Which biaxial strain in the (100) plane brings the volume per atom of GaIn3As3P (Pm) to 26.574 Å³, within 0.060 Å³? PBEsol calculations in VASP 6.6.1 are made at several settings to find out. Runs are available only at -2.4, -1.2, 0, +1.2 and +2.4 %.

The search starts at 0 %, which gives 26.069 Å³. So far the value was too low. The next setting, +1.2 %, lies on the side indicated by the fact that stretching a crystal usually gives it more volume. Its result was 26.339 Å³.

A straight line through the last two runs reaches the target at about +2.2 %. The nearest available setting, +2.4 %, gives 26.601 Å³. This is within the tolerance. The search ends after three runs.